**Search over pressure for a target band gap in BP (zinc blende)**

At which pressure does the band gap of BP (zinc blende) come to 0.97 eV, within 0.01 eV? PBEsol calculations in Quantum ESPRESSO were used to find out. Only the settings 0, 5, 10 and 20 GPa were available for runs.

Run one was done at 0 GPa and gave 1.12 eV.
The search started from an end setting, where the value was found to be too high. This left settings on one side only. 10 GPa followed and yielded 1.04 eV.
The last two runs, joined by a straight line, indicated about 18.8 GPa. At 20 GPa, the closest available, the result was 0.97 eV.
This satisfied the target value, 0.97 eV, within the tolerance. The search was stopped after three runs.